A search is made among 11 crystals of space group Cm that contain selenium for a maximum zone-centre phonon frequency without LO shift of 275.36 cm⁻¹, within 7.00 cm⁻¹. One candidate at a time is calculated, with PET-OMat-S in UPET. Each candidate's mean atomic mass is known from the start. The values are as follows.

| candidate | mean atomic mass (u) |
|---|---|
| Ag2HgSiTeSe3 | 101 |
| Zn4Pb4SeS7 | 87 |
| Ge3Sn2Se4S | 80 |
| Mg3HgSe2S2 | 62 |
| Cd3Pb2TeSe4 | 120 |
| Mg2Cd2TeSe3 | 80 |
| HgPb3Se2S2 | 131 |
| Zn3HgSe2S2 | 77 |
| Hg2SeS | 128 |
| Ti2NiSe2S2 | 54 |
| Sn2Bi2Se5 | 117 |

Previous results for crystals of space group Cm that contain selenium indicate that a higher mean atomic mass mostly comes with a lower maximum zone-centre phonon frequency without LO shift. Candidates were chosen with this in mind. The search starts with Ge3Sn2Se4S, for which a maximum zone-centre phonon frequency without LO shift of 226.89 cm⁻¹ is obtained. Since the last value falls short of the target, a candidate with a lower mean atomic mass is chosen. Mg3HgSe2S2 (62 u) gives 313.83 cm⁻¹. From a straight line through the two latest results, a mean atomic mass of about 70 u is expected to meet the target. Zn3HgSe2S2, with 77 u, is nearest among the remaining ones. Result: 271.15 cm⁻¹. With this, a crystal matching the target of 275.36 cm⁻¹ is identified. The search ends here.